We searched for the pressure that brought the effective hole mass of W4SeS7 (P3m1) to 0.772 mₑ, to within 0.004 mₑ, using PBE calculations in GPAW. The calculations started from structures that had already been relaxed with PBE+D3(BJ). Only a fixed set of settings was available for the simulations: 0, 0.5, 1 and 2 GPa.

Starting at 0 GPa, the calculation returned 0.796 mₑ.

Since the first run, at one end of the settings, had landed too high, the remaining candidates all lay on one side of it. The calculation at 0.5 GPa followed and returned 0.771 mₑ.

With that, the target of 0.772 mₑ was met, and the search stopped.